The band gap of Zn2Al3InO8 (Cm) should come to 1.786 eV, within 0.050 eV. The share of Al replaced by Ga that achieves this is sought with PBE in CP2K. The available settings are 0, 33.3, 66.7 and 100 %, and nothing in between can be run.

Starting at 0 % yields 2.116 eV. Already at an end of the range, the first run gave a value that is too high. That leaves settings on one side only. Next is 66.7 %, which gives 1.469 eV. Drawing a straight line through the last two results puts the target at about 34 %. The run at 33.3 %, the nearest setting, gives 1.774 eV. That is within the tolerance of the target, so the search ends.

Listed here in chronological order are all the runs just described.

```
share replaced (%)  band gap (eV)
0                           2.116
66.7                        1.469
33.3                        1.774
```